Finding the strain along [111] under uniaxial stress that gives Cs2InAgCl6 (Fm-3m) a target uniaxial stress

At which strain along [111] under uniaxial stress does the uniaxial stress of Cs2InAgCl6 (Fm-3m) come to 0.64 GPa, within 0.06 GPa? Calculations with PBEsol in VASP answer this. At present, the runs are limited to -2, -1, +1 and +2 %.

At +1 %, the starting run gives 0.30 GPa.

It is known that more stretching needs more tensile stress. With the current value too low, the next setting is +2 %, and it gives 0.60 GPa.

With the target of 0.64 GPa met within the tolerance, the search ends.